# Search over strain along [010] under uniaxial stress for a set volume per atom of AlGa2As3 (Imm2)

Target: a volume per atom of 23.40 Å³ for AlGa2As3 (Imm2), within 0.02 Å³. To get there, the strain along [010] under uniaxial stress is changed and each run is calculated in tblite with GFN1-xTB. Runs can be done only at 0, +1, +2 and +3 %.

First run at 0 %: 23.20 Å³. So far the value is too low. Known from physics: stretching a crystal usually gives it more volume. Next run uses +2 % and gives 23.41 Å³. That is within the tolerance of the target, so the search stops here. An interpolated estimate for exactly 23.40 Å³ is about +1.90 %.